**Search over pressure for a chosen density of In2Pt (Fm-3m)**

For In2Pt (Fm-3m), the pressure is sought at which the density comes to 14.06 g/cm³ (within 0.20 g/cm³). Calculations with r2SCAN in the unnamed plane-wave code were used for this. Calculations can be carried out at -1, 0, 4.2, 9, 30, 45 and 60 GPa only.

The initial run was done at 45 GPa and yields 13.54 g/cm³. The value so far is too low. Since pressure raises the density, the next run uses 60 GPa, which gives 14.16 g/cm³. This falls within the tolerance, so the search is complete after two runs. Interpolating between the runs, a value of exactly 14.06 g/cm³ is estimated at about 57.58 GPa.